## Finding the pressure that gives NbRu (P4/mmm) the mean nearest-neighbour distance we want

The question here is simple: which pressure gives NbRu (P4/mmm) a mean nearest-neighbour distance of 2.692 Å, to within 0.003 Å? We answer it step by step with PBEsol calculations in VASP 6.6.1. Only the following settings are available for the runs: 0, 5, 10, 15 and 20 GPa.

The first run, at 0 GPa, gives 2.724 Å.

With the value currently too high, we can use the fact that pressure usually brings the atoms closer together. This points us to 5 GPa, which gives 2.707 Å.

A straight line through the last two runs reaches the target at about 9.4 GPa. The nearest setting available is 10 GPa, which gives 2.692 Å.

This is within the tolerance, so the search ends here.